Calculations with Quantum ESPRESSO 7.5, using LDA, are employed to determine the strain along a shortest lattice vector under uniaxial stress at which the electron affinity of As2Se3 (single layer) equals 4.84 eV to within 0.03 eV. Calculations are, however, available only at -2.4, -1.2, 0, +1.2 and +2.4 %, so the answer must be drawn from these settings alone.

We begin at 0 %, which gives 4.57 eV. This is too low, and a single run does not show in which direction to proceed, so a second run is made at +2.4 %. It gives 4.83 eV. The result lies within the tolerance, so no further runs are needed.